For Rb2S (antifluorite), the task is to find the pressure at which the band gap equals 2.33 eV to within 0.02 eV. The runs below are LDA calculations done in VASP 6.6.1. The runs can only be made at the following settings: 0, 2, 4, 6 and 8 GPa.

As a starting point, we take 0 GPa. The result is 1.91 eV. The first run used a setting at one end of the range, and its value came out too low. Only settings on one side remain, so the next run uses 2 GPa. It gives 2.06 eV. The last two runs define a straight line, which crosses the target at about 5.6 GPa. At 6 GPa, the nearest available setting, the result is 2.26 eV. From the last two runs, a linear estimate gives about 7.4 GPa. The run at 8 GPa, the nearest setting available, yields 2.34 eV. With this result close enough to 2.33 eV, the search ends after four runs.